Among 9 point defects in crystals that contain tin, we look for one whose maximum gap near the Fermi level lies within 0.060 eV of 0.858 eV. The calculations use VASP at the LDA level, one candidate at a time. For reference, the table below lists the distance to the site's neighbours of every candidate, taken from earlier calculations.

\begin{tabular}{lrrr}
\hline
candidate & crystal structure & defect & mean distance to neighbours (Å) \\
\hline
ZrSnO4 & Cmmm & Sb-doped, cell of 24 atoms & 2.083 \\
SnSeS & – & 14.3\% F, sheet & 2.393 \\
Sn2SeS3 & P3m1 & 8.33\% Br, −1\% biaxial strain in the (0001) plane & 2.830 \\
Mg2SiSnN4 & I-4 & S-doped, cell of 32 atoms & 2.181 \\
SnSiO4 & Pc & Sb-doped, cell of 24 atoms & 1.916 \\
ZrSnS4 & Imma & Se-doped, cell of 24 atoms & 2.705 \\
HfPtSn2S8 & P3m1 & Se-doped, cell of 36 atoms & 2.659 \\
Ge3Sn3N8 & Pm & Al-doped, cell of 28 atoms & 1.848 \\
Sn4Se3S5 & R3m & 20\% Br & 2.883 \\
\hline
\end{tabular}

Earlier results for point defects in crystals that contain tin show that those with a larger distance to the site's neighbours mostly have a smaller maximum gap near the Fermi level, and this guides the choice of the next candidate.

The calculation for Sb-doped SnSiO4, the first candidate, yields a maximum gap near the Fermi level of 2.125 eV. The result lies above the target. We therefore move to a larger distance to the site's neighbours and try Se-doped ZrSnS4 (2.705 Å), which gives 0.202 eV. From the last two results, a linear estimate places the target at about 2.436 Å in distance to the site's neighbours. Among those left, SnSeS with 14.3% F is nearest, with 2.393 Å, and returns 0.838 eV. This is the crystal the search was looking for, so it ends here.